Searching films with (0001) faces for a chosen ionisation energy

The search ran over 13 films with (0001) faces, looking for an ionisation energy of 6.49 eV within 0.10 eV. Candidates were calculated one after another with HSE06@PBE in GPAW. All the crystal structures had been relaxed beforehand with PBE, and those were the structures the calculations used.

Earlier calculations had already given us the band gap of all the candidates. They are listed here.

```
candidate         crystal structure                     film  band gap (eV)
Si15Sb2N18(0001)                  –   7 Å, Sb at the surface            2.2
MgGeO3(0001)                    R-3                    4.6 Å            4.8
In2O3(0001)                    R-3c                   12.3 Å            2.6
Ga2O3(0001)                    R-3c                    4.5 Å            3.9
SrZnCdP2(0001)                    –  15 Å, Zn at the surface            1.2
SrCd2P2(0001)                     –  15 Å, Cd at the surface            1.4
Ge15Sb2N18(0001)                  –   8 Å, Sb at the surface            1.4
AlN(0001)                  P6_3/mmc                   12.6 Å            4.5
In2S3(0001)                    R-3c                    6.0 Å            2.1
SiO2(0001)                   P3_121                    5.5 Å            5.2
Rh2O3(0001)                    R-3c                    9.3 Å            1.6
Y2O3(0001)                     R-3c                   10.1 Å            3.8
Si15As2N18(0001)                  –   7 Å, As at the surface            1.9
```

Among films with (0001) faces, earlier results showed a larger band gap mostly going with a higher ionisation energy, and that guided which candidate we picked.

Our first calculation was for AlN(0001) and gave an ionisation energy of 6.16 eV.

The value was too low. Next came MgGeO3(0001), a crystal with a larger band gap (4.8 eV), and it gave 6.41 eV.

This was the crystal we wanted, so we stopped there.